This search looked for a crystal among 10 crystals of space group R3 with a Debye temperature of 390 K, within 9 K. The Debye temperature was computed one candidate at a time, with PET-OMat-S in UPET.

The following table gives the volume per atom of the candidates, which had been calculated earlier.

```
candidate,volume per atom (Å³)
MnCoSn2O6,12.0
AlGa2InS6,19.5
VIn3O6,12.6
ZrMn2SnO6,12.4
ScBBi2O6,14.4
LaSc2FeO6,12.7
ScAl2BiO6,10.7
Ru4SiGe3,14.3
AlGa5Sb3P3,25.4
Pt4BiSb7,23.8
```

Earlier results showed a trend for crystals of space group R3: those with a larger volume per atom mostly had a lower Debye temperature. This guided which candidate was tried. First, AlGa2InS6 was calculated, giving a Debye temperature of 312 K. This was too low, so a crystal with a smaller volume per atom was chosen next: ScBBi2O6, whose volume per atom was 14.4 Å³. It gave 292 K. The result for ScBBi2O6 did not follow the rule of thumb and moved away from the target. Other factors besides the volume per atom must have played a part, and the search went on. To bring the value up, a candidate with a smaller volume per atom was needed. The choice was ScAl2BiO6, at 10.7 Å³, and its result was 568 K. From a straight line through the last two results, the target corresponded to a volume per atom of about 13.1 Å³. Among the candidates left, LaSc2FeO6 was nearest at 12.7 Å³. Its result was 495 K. A straight line through the last two results put the target at a volume per atom of about 15.6 Å³. Of the remaining candidates, Ru4SiGe3 came closest, with 14.3 Å³, and it gave 385 K. The result was within the tolerance, so this crystal was the one looked for.